At which biaxial strain in the (0001) plane does the band gap of MgCd2S3 (P3m1) reach 3.093 eV, within 0.007 eV? This is answered by calculations with GLLB-SC in GPAW. Lattice and atomic positions were taken from an earlier relaxation carried out with PBEsol. Calculations are available only at the following settings: 0, +1.2, +2.4 and +3.6 %.

At 0 %, the starting point, the calculation gives 3.113 eV. The value obtained at the extreme setting used first is too high. This leaves only the settings on one side to be examined, beginning with +1.2 %, for which the calculation gives 3.096 eV. The result lies close enough to the target of 3.093 eV, and the search stops after two runs.